### Tuning the transverse strain of W4Se3S5 (Cm) by strain along [001] under uniaxial stress

For W4Se3S5 (Cm), the question is which strain along [001] under uniaxial stress gives a transverse strain of -0.09 %, with a tolerance of 0.02 %. The runs use PBE+D3(BJ) in VASP 6.6.1. Calculations are available only at -1, -0.5, +0.5 and +1 %.

The calculation at -0.5 %, the first in the series, gives 0.08 %.

The value found up to this point is too high. A crystal that is stretched in one direction usually shrinks across it, so the search moves to +0.5 %, where the result is -0.08 %. This meets the target of -0.09 % within the tolerance, which ends the search.